Al4NiCuRhRu (Pmm2): adjusting shear strain between [100] and [010] to reach a wanted mean nearest-neighbour distance

The aim here is a mean nearest-neighbour distance of 2.516 Å for Al4NiCuRhRu (Pmm2), accurate to 0.001 Å, and the setting to vary is the shear strain between [100] and [010]. All runs use PBEsol in VASP. We should keep in mind that runs can only be made at the following settings: 0, +0.75, +1.5 and +2.25 %.

We begin at 0 % and obtain 2.527 Å.
With the first run at one end of the range and its value too high, there is only one direction left to search. +0.75 % comes next and yields 2.525 Å.
Since the change went the right way but not far enough, the next run is at +2.25 %. It gives 2.516 Å.
The result is close enough to the target of 2.516 Å, and no further runs are needed.